# Tuning the mean nearest-neighbour distance of Ga3InO6 (Cm) by biaxial strain in the (001) plane

We determine the biaxial strain in the (001) plane at which the mean nearest-neighbour distance of Ga3InO6 (Cm) reaches 1.907 Å, within 0.001 Å, using SevenNet-0 calculations in SevenNet. Calculations are available only at 0, +1.5, +3 and +4.5 %.

A first run at +1.5 % returns 1.913 Å.

It is known that stretching a crystal usually moves its atoms apart. As the result was too high, the search moved to 0 % and obtained 1.907 Å.

This result lies within the tolerance, which ends the search after two runs.